The task is to pick out, from 15 crystals that contain magnesium, one with a band gap of 2.3 eV within 0.1 eV. The candidates are calculated singly with vdW-DF in SIESTA. For the geometry, we relied on structures relaxed earlier with PBE.

For guidance we have the mean atomic mass of all candidates, as follows:

\begin{tabular}{lrr}
\hline
candidate & structure & mean atomic mass (u) \\
\hline
MgZn2CdS4 & P-42m & 49 \\
Mg9ZnCd2O12 & C2/m & 29 \\
MgCdTe2 & Pmn2\_1 & 98 \\
MgMnTe2 & Pmn2\_1 & 84 \\
Mg3Al2N4 & C2/c & 20 \\
MgZn2CdSe4 & P-42m & 73 \\
MgCdW2O6 & R3 & 60 \\
Mg3ZnO4 & R-3m & 25 \\
MgCdSn2O6 & R3 & 47 \\
MgHfCu2O4 & P-3m1 & 49 \\
MgZnTe2 & Pmn2\_1 & 86 \\
MgGeO3 & C2/c & 29 \\
MgZn2CdSe2S2 & P-42m & 61 \\
MgCdGe2O6 & R3 & 38 \\
MgZn5O6 & P3m1 & 37 \\
\hline
\end{tabular}

Among crystals that contain magnesium, a higher mean atomic mass has mostly gone with a smaller band gap in earlier results, so that is our guide here.

The search opens with MgZn2CdSe4. Its band gap is 1.5 eV. Too low. Going to a lower mean atomic mass, we tried MgZn2CdS4 (49 u) and got 2.3 eV. This is the one we were looking for, found after two runs.